Using SIESTA 5.4.2 with BLYP, I determine at which pressure the density of WSnO5 (I4mm) is 4.846 g/cm³, to within 0.020 g/cm³. My calculations are restricted to the settings 0, 3, 6 and 9 GPa, so I cannot evaluate any value in between.

At 0 GPa, the first calculation yields 4.559 g/cm³.

So far the value is too low. It is known that pressure raises the density. I therefore choose 6 GPa as the next setting and obtain 4.859 g/cm³.

This is within the tolerance, so I stop here.

Interpolating the results, exactly 4.846 g/cm³ corresponds to about 5.74 GPa.